At which biaxial strain in the (0001) plane does Ti2TaWN4 (P3m1) reach an in-plane stress of -24.8 GPa, within 2.0 GPa? This is answered with MACE-MPA-0 calculations in MACE 0.3.16. Only the settings -3, -1.5, +1.5 and +3 % are available for calculation.

Starting at +1.5 %, the result is 9.6 GPa. The search has so far given a value that is too high. We used the fact that more stretching needs more tensile stress to choose the next setting. That setting is -3 %. The result is -25.0 GPa. The deviation from -24.8 GPa is within the tolerance. In total, the search took two runs. Interpolation between the runs puts exactly -24.8 GPa at about -2.97 %.